**Searching among crystals that contain niobium for a given formation energy**

Task: among 12 crystals that contain niobium, find one with a formation energy of -2.1938 eV/atom ± 0.0900 eV/atom. Each candidate is calculated separately with PBE in SIESTA 5.4.2.

The candidates and their volumes per atom, as obtained in earlier calculations:

| candidate | structure | volume per atom (Å³) |
|---|---|---|
| TiNb2N3 | P-6m2 | 10.6 |
| NbRu2 | cubic Laves | 15.7 |
| NbInO4 | Cmmm | 12.9 |
| TaNbMoP3 | Amm2 | 15.5 |
| Nb2WMoO8 | Pmmm | 11.6 |
| HfNb3O8 | Pmmm | 12.3 |
| NbW3CN3 | P3m1 | 10.6 |
| NbAl2Ni | I-4m2 | 14.9 |
| SrLi2TaNbS7 | Cmmm | 20.6 |
| TaNbW2 | C2/m | 17.1 |
| HfNb3Si4 | Pmmm | 16.4 |
| TiTaNb2Re4 | P2_1/m | 16.1 |

In earlier results for crystals that contain niobium, volumes per atom and formation energies mostly rise together: a larger volume per atom, a higher formation energy. The selection follows this trend.

TaNbMoP3 comes first and gives -0.8762 eV/atom.

Above the target. Next is Nb2WMoO8, whose volume per atom is smaller at 11.6 Å³, with a result of -2.2236 eV/atom.

That is the crystal sought. Search complete after two runs.